Question: which of 9 crystals that contain tungsten has a density of states near the Fermi level of 0.323 states/eV per atom, within 0.030 states/eV per atom? The density of states near the Fermi level is calculated with PBE in CP2K, one candidate at a time. Geometries were not relaxed here. They were taken from a relaxation with PBEsol. Candidates and their known mean atomic mass:

```
candidate          mean atomic mass (u)
Sr2ReWO6 (Fm-3m)                     64
TiWGe (P-62m)                       101
Ti2TaW (Heusler)                    115
WMo4C5 (Amm2)                        63
WP2 (Cmc2_1)                         82
W2Si3Ge (Amm2)                       87
K2ZrWSe6 (P4/mmm)                    83
TiW2 (CdI2 type)                    139
ZrW3Si4 (Pmm2)                       94
```

For crystals that contain tungsten, mean atomic mass and density of states near the Fermi level mostly rise together: a higher mean atomic mass, a higher density of states near the Fermi level. This guides which candidate comes next. Run 1 is Ti2TaW. Its density of states near the Fermi level comes out as 1.763 states/eV per atom. The result is above the target. WMo4C5 has a lower mean atomic mass (63 u) and is tried next. It gives 0.199 states/eV per atom. A straight line through the last two results puts the target at a mean atomic mass of about 67 u. Of the candidates left, Sr2ReWO6 comes nearest, with 64 u. It gives 0.314 states/eV per atom. This is the one that was looked for, with the target of 0.323 states/eV per atom met.